### Finding the pressure that gives Sn3Pb5Se8 (P2/m) a chosen lattice parameter a

Which pressure gives Sn3Pb5Se8 (P2/m) a lattice parameter a of 8.55 Å, within 0.01 Å? To find out, we calculate the lattice parameter a with r2SCAN in VASP 6.6.1 at several settings. Only the settings 0, 1.5, 3 and 6 GPa are open to calculation, and no values in between can be tried.

The first run, at 0 GPa, gives 8.66 Å.

So far the value is too high. Physics gives a clear hint here: pressure usually shortens the lattice parameters. Following that hint, we move to 1.5 GPa and obtain 8.58 Å.

We moved in the right direction, but too little. The next run, further on at 3 GPa, gives 8.51 Å.

The target of 8.55 Å lies between the results for 1.5 GPa and 3 GPa, two neighbouring settings, but neither result is within the tolerance. The closer of the two is 1.5 GPa, with 8.58 Å. A straight line between the two results reaches the target at about 2.1 GPa.